# Search among crystals of space group I-42d for a target maximum zone-centre phonon frequency without LO shift

The aim was to find which of 8 crystals of space group I-42d had a maximum zone-centre phonon frequency without LO shift of 446.0 cm⁻¹, within 10.0 cm⁻¹. The maximum zone-centre phonon frequency without LO shift was calculated for one candidate at a time with r2SCAN in the unnamed code.

Earlier calculations had already given the mean nearest-neighbour distance of every candidate. These values are listed below.

```
candidate  mean nearest-neighbour distance (Å)
GaAgSe2                                 2.4797
CdPbP2                                  2.5889
Mg2SeS                                  2.4870
Cd2TeSe                                 2.7089
YCuTe2                                  2.7104
AgPN2                                   1.8309
GaAlP2                                  2.3664
CdZnS2                                  2.3906
```

Earlier results for crystals of space group I-42d showed that those with a larger mean nearest-neighbour distance mostly had a lower maximum zone-centre phonon frequency without LO shift. This guided the choice of candidates. First, Cd2TeSe was calculated: 178.2 cm⁻¹. Too low, so the search moved to a smaller mean nearest-neighbour distance, choosing Mg2SeS at 2.4870 Å. It gave 335.0 cm⁻¹. From the last two results, a linear estimate placed the target near a mean nearest-neighbour distance of 2.3299 Å. The candidate closest to this, GaAlP2 with 2.3664 Å, gave 445.2 cm⁻¹. This crystal met the target within the tolerance, so the search ended here.